This section searches for the biaxial strain in the (0001) plane that gives Sr2TlAsI2 (P-6m2) a mean nearest-neighbour distance of 3.354 Å, within 0.002 Å, using PBE in VASP 6.6.1. Runs are limited to 0, +0.75, +1.5 and +2.25 %, and no other setting can be chosen.

At 0 %, the first calculation gives 3.345 Å. The next run uses +1.5 %. It was chosen because the value so far is too low and because stretching a crystal usually moves its atoms apart. The result is 3.366 Å. Drawing a straight line through the last two results, we expect the target near +0.64 %. We run the closest available setting, +0.75 %, and get 3.355 Å. The result is within the tolerance, which ends the search.